Screening crystals of four elements for a target longitudinal speed of sound

Task: find which of 12 crystals of four elements has a longitudinal speed of sound of 6.0 km/s, within 0.2 km/s. The longitudinal speed of sound is calculated for one candidate at a time with PBE in SIESTA. Earlier calculations give the volume per atom of each candidate:

| candidate | structure | volume per atom (Å³) |
|---|---|---|
| SrTi2SnO6 | Fm-3m | 12.24 |
| Na2LiAlF6 | Fm-3m | 11.12 |
| Na2TaNbO6 | P4/mmm | 12.57 |
| TiAlIrRu | P4mm | 14.31 |
| NaLiBrCl | R3m | 22.00 |
| NaLiNb2O4 | P-3m1 | 10.52 |
| Cs2NaGaF6 | Fm-3m | 17.18 |
| Sr6BiSbN2 | Fm-3m | 28.61 |
| SrPbS2O6 | Pm | 15.14 |
| Sr2HfSnO6 | C2/m | 14.00 |
| Li2AsPSe4 | P1 | 22.57 |
| YScP2O8 | I-4m2 | 11.51 |

Within crystals of four elements, candidates with a larger volume per atom have mostly shown a lower longitudinal speed of sound in earlier results, which directs the selection.

Run 1: SrPbS2O6, giving 4.2 km/s. This is too low, so the next candidate has a smaller volume per atom: NaLiNb2O4, with 10.52 Å³. It gives 7.0 km/s. Linear estimate: volume per atom of about 12.17 Å³. Nearest remaining candidate: SrTi2SnO6 (12.24 Å³), giving 7.6 km/s. For SrTi2SnO6, the result moved the wrong way despite its volume per atom, so the rule of thumb is not exact. The search goes on. Since the value is too high, the next candidate is TiAlIrRu, whose volume per atom is larger (14.31 Å³). Result: 5.7 km/s. The last two results give a linear estimate of about 13.98 Å³ for the volume per atom, so Sr2HfSnO6, at 14.00 Å³, is next. It gives 6.1 km/s. With this crystal the target 6.0 km/s is met, and the search ends after five runs.